The search described here concerns the biaxial strain in the (0001) plane at which the volume per atom of W2Te3Se (P3m1) attains 22.78 Å³, allowing a deviation of 0.03 Å³. It relies on calculations with SevenNet-l3i5+D3(BJ), run in SevenNet 0.13.0. Results can be obtained at -2.4, -1.6, -0.8 and 0 %, and at no other settings.

An initial calculation at 0 % yields 23.22 Å³. The result so far is too high. The relation that stretching a crystal usually gives it more volume determines the side on which the search continues, and the calculation at -0.8 % yields 23.01 Å³. A straight line through the last two runs reaches the target at about -1.68 %. The nearest available setting is -1.6 %, which gives 22.79 Å³. The target is thereby reached within the tolerance, and the search closes after three runs.

The runs described above are listed in the following table in the order in which they were carried out.

\begin{tabular}{lr}
\hline
strain (\%) & volume per atom (Å³) \\
\hline
0 & 23.22 \\
-0.8 & 23.01 \\
-1.6 & 22.79 \\
\hline
\end{tabular}